**Screening crystals with the Heusler structure by volume per atom**

I wanted to find, among 11 crystals with the Heusler structure, one with a volume per atom of 17.475 Å³ give or take 0.100 Å³. Each candidate was calculated in turn with LDA in GPAW 26.7.0. The mean atomic mass is already known for every candidate, as listed below.

| candidate | mean atomic mass (u) |
|---|---|
| MnCrGe2 | 63.05 |
| MgInNi2 | 64.13 |
| NbAlRu2 | 80.51 |
| TiNbRu2 | 85.73 |
| MgAlAg2 | 66.76 |
| LuInPd2 | 125.66 |
| Ru2SiAs | 76.29 |
| MnRu2Sn | 93.95 |
| BeGaCo2 | 49.15 |
| MnAlAu2 | 118.97 |
| Li2CuAs | 38.09 |

I chose the next candidate using a trend from earlier results: for crystals with the Heusler structure, a higher mean atomic mass mostly means a larger volume per atom.

For TiNbRu2, my first candidate, the volume per atom is 14.456 Å³.

That is too low. The next candidate has a higher mean atomic mass. It is LuInPd2, at 125.66 u, and it gives 17.508 Å³.

This is the one, and the search ends here.